There are 9 crystals of space group I-4m2 to choose from. We want an elastic constant C11 of 107.45 GPa, with a tolerance of 8.00 GPa. MACE 0.3.16 computes one candidate at a time with MACE-MPA-0.

Earlier calculations give the formation energy of each candidate. The table lists these values.

| candidate | formation energy (eV/atom) |
|---|---|
| GdYSi4 | -0.58 |
| In5As2P3 | -0.24 |
| AlIn2AsP2 | -0.34 |
| LaNbGe2O8 | -2.37 |
| YTaSiGeO8 | -2.81 |
| CaZn2O3 | -1.98 |
| NbGaO4 | -2.38 |
| LuTaSi2O8 | -3.16 |
| HfSi2PbO8 | -2.60 |

We limit the rule to crystals of space group I-4m2. For these, earlier results show that a higher formation energy mostly means a lower elastic constant C11. The next candidate is chosen accordingly.

AlIn2AsP2 is calculated first. Its elastic constant C11 is 122.69 GPa.

The result lies above the target. So we move to a higher formation energy. In5As2P3, with -0.24 eV/atom, gives 103.11 GPa.

This matches the target of 107.45 GPa. The crystal sought is found after two runs.